The question was what strain along [001] under uniaxial stress brings the mean nearest-neighbour distance of NbVNi6 (C2/m) to 2.459 Å, give or take 0.001 Å. I searched for the answer with PBEsol in VASP 6.6.1. The settings available to me are -2, -1, 0, +1 and +2 %, and nothing in between.

At 0 %, the first result was 2.473 Å. The value so far was too high. Since stretching a crystal usually moves its atoms apart, I knew which side to go to, and the next run at -1 % gave 2.466 Å.

A straight line through the last two runs reaches the target at about -2.0 %. The nearest setting I could use was -2 %, and it gave 2.459 Å. Close enough to the target, so I stopped here.